I want to find, among 15 crystals of space group P4mm, one with a Young's modulus of 366.46 GPa within 9.00 GPa. Each candidate is calculated separately with PET-OMat-S in UPET.

For each candidate I already know the mean nearest-neighbour distance from earlier calculations:

```json
[
  {"candidate": "TiVMnFe", "mean nearest-neighbour distance (Å)": 2.503},
  {"candidate": "FePdRh2", "mean nearest-neighbour distance (Å)": 2.662},
  {"candidate": "Mn3Ir3Sn2", "mean nearest-neighbour distance (Å)": 2.682},
  {"candidate": "Ag2PtIr3", "mean nearest-neighbour distance (Å)": 2.736},
  {"candidate": "TiNbCr2N2", "mean nearest-neighbour distance (Å)": 2.041},
  {"candidate": "Fe5Ni2Pd2Pt", "mean nearest-neighbour distance (Å)": 2.574},
  {"candidate": "AlInCoCu", "mean nearest-neighbour distance (Å)": 2.562},
  {"candidate": "TaAlCu2", "mean nearest-neighbour distance (Å)": 2.584},
  {"candidate": "ScZrMnCo", "mean nearest-neighbour distance (Å)": 2.734},
  {"candidate": "Ni3Pt2Ru3", "mean nearest-neighbour distance (Å)": 2.609},
  {"candidate": "Al3CuPtRh3", "mean nearest-neighbour distance (Å)": 2.577},
  {"candidate": "SrCaAl7Ge", "mean nearest-neighbour distance (Å)": 2.769},
  {"candidate": "Nb2W2CN", "mean nearest-neighbour distance (Å)": 2.141},
  {"candidate": "Mn2Ni3Cu3", "mean nearest-neighbour distance (Å)": 2.519},
  {"candidate": "MnFeCo3Ni3", "mean nearest-neighbour distance (Å)": 2.483}
]
```

Earlier results for crystals of space group P4mm show that those with a larger mean nearest-neighbour distance mostly have a lower Young's modulus. I use this to choose the next candidate.

My first choice is SrCaAl7Ge, which gives 46.80 GPa.

To bring the value up I need a smaller mean nearest-neighbour distance, so I calculate TiNbCr2N2 (2.041 Å) and find 365.45 GPa.

This is the crystal I was looking for, found after two runs.